**Finding a crystal with a chosen bulk modulus among crystals of space group Pmm2 that contain oxygen**

One at a time, candidates from 12 crystals of space group Pmm2 that contain oxygen are calculated with SevenNet-l3i5 in SevenNet, until one shows a bulk modulus of 113.09 GPa within 3.00 GPa.

The following values of formation energy come from earlier calculations on the candidates.

| candidate | formation energy (eV/atom) |
|---|---|
| Li2TaNbO6 | -2.53 |
| CaTi2PbO6 | -2.72 |
| BaZr2SnO6 | -2.80 |
| BaSrZrTiO6 | -3.16 |
| BaHf2PbO6 | -2.97 |
| SrZr2SnO6 | -2.80 |
| TaAlPb2O6 | -2.20 |
| BaZr2PbO6 | -2.82 |
| SrZr2PbO6 | -2.81 |
| Ca2In2O5 | -2.09 |
| BaSrZr2O6 | -3.21 |
| Ti2SnPb3O9 | -2.01 |

Earlier results for crystals of space group Pmm2 that contain oxygen show that those with a higher formation energy mostly have a lower bulk modulus. This guides the choice of the next candidate. First, BaSrZr2O6 is calculated. Its bulk modulus is 140.69 GPa. Too high, so SrZr2PbO6 is tried next, with a higher formation energy of -2.81 eV/atom. Its result is 118.14 GPa. Joining the last two results with a straight line points to a formation energy of roughly -2.72 eV/atom. Of those left, CaTi2PbO6, at -2.72 eV/atom, is nearest. It gives 65.52 GPa. Too low, so BaZr2SnO6 is tried next, with a lower formation energy of -2.80 eV/atom. Its result is 111.94 GPa. This is the crystal the search was looking for, found after four runs.